The aim is to find, among 11 crystals of space group I-4m2, a crystal with a minimum direct gap of 1.383 eV, allowing 0.100 eV. Calculations with r2SCAN in VASP are done for one candidate after another. Each candidate's mean nearest-neighbour distance is known from earlier calculations. These values are shown below.

```
candidate   mean nearest-neighbour distance (Å)
LuTaSiGeO8                                 1.77
KLiHgTe2                                   3.06
Mg3Hg2S5                                   2.48
AlB2Sb3                                    2.38
SiGeO4                                     1.79
Lu2ScInN4                                  2.30
HfGeO4                                     1.93
AlB2P3                                     2.06
ScTaO4                                     1.99
AlB2As3                                    2.17
B3PN2                                      1.68
```

For crystals of space group I-4m2, earlier results indicate that the minimum direct gap is mostly smaller where the mean nearest-neighbour distance is larger. This relation helps in choosing which candidate to try.

For SiGeO4, the first candidate, the calculated minimum direct gap is 5.053 eV.

Since the value is too high, we move to a crystal with a larger mean nearest-neighbour distance, namely Mg3Hg2S5 at 2.48 Å. Its result is 1.371 eV.

The search thus ends with this crystal, which matches the target of 1.383 eV within the tolerance. In total it took two runs.